Target: a density of 2.027 g/cm³ ± 0.006 g/cm³ for SiO2 (P6_322). Parameter varied: biaxial strain in the (11-20) plane. Method: CHGNet 0.3.0, the chgnet package. Calculations can be carried out at the following settings only: -1.5, -0.75, 0, +0.75 and +1.5 %.

First setting: 0 %. Result: 2.056 g/cm³. At this stage the result is too high, and stretching a crystal usually lowers its density. Setting +1.5 % is therefore run next. It gives 2.002 g/cm³. Estimate (straight line through the last two runs): about +0.81 %. Next run at +0.75 %, nearest available. Result: 2.030 g/cm³. This is within the tolerance, and the search ends.